Among 12 crystals that contain mercury, one with a longitudinal speed of sound of 3.94 km/s to within 0.04 km/s is sought. Candidates are calculated one after another, using Stillinger-Weber in LAMMPS. For each candidate, the mean nearest-neighbour distance from earlier calculations is given in the following table.

```
candidate    structure  mean nearest-neighbour distance (Å)
Cd4HgTe4Se        Imm2                                2.733
Cd2HgSe3          P3m1                                2.622
ZnHgSe2         P6_3mc                                2.497
Hg6Te5S          P-4m2                                2.738
Zn2Cd3HgSe6         Cm                                2.524
Zn2HgTe3         I-4m2                                2.673
ZnCdHgTe3         Imm2                                2.728
ZnHg4Se5           R3m                                2.572
Zn2CdHgS4           Cm                                2.387
Zn5HgTe4Se2       P3m1                                2.563
Zn2Hg3Te5         Imm2                                2.699
CdHgTeSe          P3m1                                2.673
```

The selection relies on a trend seen in earlier results for crystals that contain mercury: a larger mean nearest-neighbour distance mostly accompanies a lower longitudinal speed of sound.

The first candidate is Zn2Hg3Te5, with a calculated longitudinal speed of sound of 3.10 km/s.

This is below the target, so a crystal with a smaller mean nearest-neighbour distance is taken next: Zn2Cd3HgSe6, with a mean nearest-neighbour distance of 2.524 Å. It gives 3.98 km/s.

This lies within the tolerance, which identifies this crystal as the one sought.